Which of the crystals that contain arsenic meets a target transverse speed of sound

Among 11 crystals that contain arsenic, one with a transverse speed of sound of 2.054 km/s, within 0.060 km/s, is sought. Each candidate gets a separate GFN1-xTB calculation in tblite 0.8.0. Earlier calculations give the mean nearest-neighbour distance of each candidate:

<table>
<tr><th>candidate</th><th>mean nearest-neighbour distance (Å)</th></tr>
<tr><td>In3AsP2 (Cc)</td><td>2.5882</td></tr>
<tr><td>Al6As3P2N (P31m)</td><td>2.2230</td></tr>
<tr><td>Al4GaAs5 (R3m)</td><td>2.4225</td></tr>
<tr><td>Al3As2P (I-4m2)</td><td>2.3967</td></tr>
<tr><td>In3AsP2 (Pmn2_1)</td><td>2.5867</td></tr>
<tr><td>Al3As2P (Imm2)</td><td>2.3843</td></tr>
<tr><td>In5As2P3 (I-4m2)</td><td>2.5919</td></tr>
<tr><td>GaAl3As4 (Pmm2)</td><td>2.4248</td></tr>
<tr><td>Al8AsP7 (P3m1)</td><td>2.3979</td></tr>
<tr><td>Al3BAsP3 (Pmm2)</td><td>2.2849</td></tr>
<tr><td>AlGa2InAsP3 (Pm)</td><td>2.4192</td></tr>
</table>

In earlier results for crystals that contain arsenic, those with a larger mean nearest-neighbour distance mostly have a lower transverse speed of sound. The choice of candidate follows this trend. The first candidate is Al3As2P (I-4m2), with a transverse speed of sound of 3.052 km/s. The value exceeds the target, which points to a larger mean nearest-neighbour distance. In5As2P3, with 2.5919 Å, gives 1.979 km/s. A linear estimate gives a mean nearest-neighbour distance of about 2.5783 Å for the target. Among those left, In3AsP2 (Pmn2_1) with 2.5867 Å is closest, and its value is 2.059 km/s. The search ends here. This crystal meets the target of 2.054 km/s.